My goal was to find, among 8 crystals of space group P-6m2, one whose transverse speed of sound comes to 1.910 km/s within 0.040 km/s. I ran PET-MAD-S 1.6 calculations in UPET for one candidate at a time.

From earlier calculations, the mean nearest-neighbour distance of each candidate is already known:

<table>
<tr><th>candidate</th><th>mean nearest-neighbour distance (Å)</th></tr>
<tr><td>Ba2Ag2BiAs</td><td>3.028</td></tr>
<tr><td>BaAlPb</td><td>3.095</td></tr>
<tr><td>HfTaNb2N4</td><td>2.204</td></tr>
<tr><td>K2Be2SbAs</td><td>2.715</td></tr>
<tr><td>Na2Be2SbAs</td><td>2.596</td></tr>
<tr><td>NbRuGe</td><td>2.608</td></tr>
<tr><td>Li2Be2SbAs</td><td>2.499</td></tr>
<tr><td>Li2Ag3Au3</td><td>2.819</td></tr>
</table>

Among crystals of space group P-6m2, a larger mean nearest-neighbour distance has mostly gone with a lower transverse speed of sound in earlier results. I let that steer which candidate to try. I started with Na2Be2SbAs, whose transverse speed of sound came out at 2.908 km/s. That was too high. I tried Ba2Ag2BiAs next, with a mean nearest-neighbour distance of 3.028 Å, which is larger, and found 1.926 km/s. So this one fits, and I did not need to look further.